### A wanted density for Ni3AgSn2Sb (Cm) by adjusting the pressure

At which pressure does the density of Ni3AgSn2Sb (Cm) reach 9.153 g/cm³, within 0.050 g/cm³? Runs with r2SCAN in VASP answer this. Runs are restricted to 0, 4, 8, 12 and 16 GPa, and the search is confined to these settings.

First, 12 GPa: the run gives 9.652 g/cm³. It is known that pressure raises the density. Because the current value is too high, the next run used 4 GPa and obtained 9.141 g/cm³. Since the result is within the tolerance, the search ends. By interpolation between runs, the exact value 9.153 g/cm³ corresponds to about 4.19 GPa.